## Finding the biaxial strain in the (110) plane that gives Cs2SnI6 (Fm-3m) a chosen in-plane stress

At what biaxial strain in the (110) plane does the in-plane stress of Cs2SnI6 (Fm-3m) come to -0.136 GPa, within 0.010 GPa? Calculations with PBE in the unnamed plane-wave code answer this. The available settings are limited to -1, -0.5, +0.5 and +1 %.

At +1 %, the first calculation yields 0.129 GPa.

Our current value is too high, and more stretching needs more tensile stress. The search therefore moves to -0.5 %, which gives -0.069 GPa.

Drawing a straight line through the last two results, we expect the target near -1.01 %. We take the closest available setting, -1 %, and get -0.142 GPa.

That meets the target: at -1 % the value is -0.142 GPa, close enough to -0.136 GPa, after three runs in total.